**PtMo (Pmma): determination of the biaxial strain in the (010) plane required for a specified Fermi velocity**

The aim is to establish, by AM05 calculations in VASP, the biaxial strain in the (010) plane at which the Fermi velocity of PtMo (Pmma) equals 3.55 ×10⁵ m/s to within 0.01 ×10⁵ m/s. Calculations can only be run at the following settings: -2.4, -1.6, -0.8 and 0 %.

We began at −2.4 %, which gives 3.50 ×10⁵ m/s. The initial run was made at a limit of the range, and its value is below the target. With only one side left to explore, the next run is −1.6 %. The result is 3.56 ×10⁵ m/s. This is within tolerance of the target, so the search ends after two runs. Interpolated between runs, the setting for exactly 3.55 ×10⁵ m/s is approximately −1.733 %.